In this exercise we look for the pressure at which KAg2PS4 (I-42m) has a minimum direct gap of 1.166 eV, within 0.040 eV. The calculations are done with PBEsol in ABINIT. The setting cannot be varied freely here, because results can be obtained at 0, 2, 4 and 6 GPa and at no other values.

We begin at 0 GPa and obtain 1.674 eV. With the first setting taken from one end of the range, the value it gives is too high, and so the search can only continue in one direction. Moving on to 4 GPa, we obtain 1.140 eV. That is close enough to 1.166 eV to meet the tolerance, and the search is therefore finished. To hit 1.166 eV exactly, interpolation between the runs suggests a setting of about 3.81 GPa.